### Which pressure gives KLiTa2O6 (R32) the wanted band gap

I want to know at which pressure the band gap of KLiTa2O6 (R32) reaches 2.644 eV, within 0.005 eV. I answer this with PBEsol calculations in Quantum ESPRESSO. The available runs cover 0, 1.5, 3 and 4.5 GPa and nothing in between.

The run at 0 GPa comes out at 2.570 eV.
My first run used a setting at one end of the available range, and the value came out too low. That left only the settings on one side. I ran 3 GPa next, and it gave 2.641 eV.
That is within the tolerance, so I ended the search here after two runs.